**Searching crystals of space group P-3m1 for a target bulk modulus**

Among 12 crystals of space group P-3m1, one with a bulk modulus of 167 GPa to within 7 GPa is sought. Each candidate in turn is calculated with MACE-MPA-0+D3(BJ) in MACE.

Earlier calculations give the formation energy of each candidate, as listed below.

| candidate | formation energy (eV/atom) |
|---|---|
| Sr3SeO2 | −2.568 |
| Zr2Hf3Se10 | −1.368 |
| Sr3ZrTi2O9 | −3.398 |
| Ce2SnO6 | −2.992 |
| ZrHf4Se10 | −1.373 |
| SrCa2Se3 | −2.130 |
| SrCa2Te3 | −1.720 |
| Al2GaInO6 | −2.549 |
| ZnAl2SnO6 | −2.326 |
| SrCa2S3 | −2.322 |
| Ce2TiO6 | −3.392 |
| Ba2SrZrTi2O9 | −3.374 |

Earlier results for crystals of space group P-3m1 show that those with a higher formation energy mostly have a lower bulk modulus. This relation guides the choice among the candidates.

The calculation for the first candidate, SrCa2Se3, yields 52 GPa. The value falls short of the target, so the search moves to a lower formation energy, taking Ba2SrZrTi2O9 (−3.374 eV/atom). Its result is 167 GPa. The result agrees with 167 GPa within the tolerance, which identifies this crystal as the one sought.